Task: find the biaxial strain in the (0001) plane at which Mg5Zn3O8 (R3m) has a minimum direct gap of 3.14 eV, within 0.01 eV. The runs use r2SCAN in the unnamed code. Relaxation of the structures was done earlier, with PBEsol. The available settings are -2.25, -1.5, -0.75 and 0 %, and no others.

The first run is at 0 %. It gives 3.10 eV. The first run sat at an end of the range. Its value was too low. So only the settings on one side are left. We try −0.75 % next and get 3.14 eV. That is close enough. The search took two runs.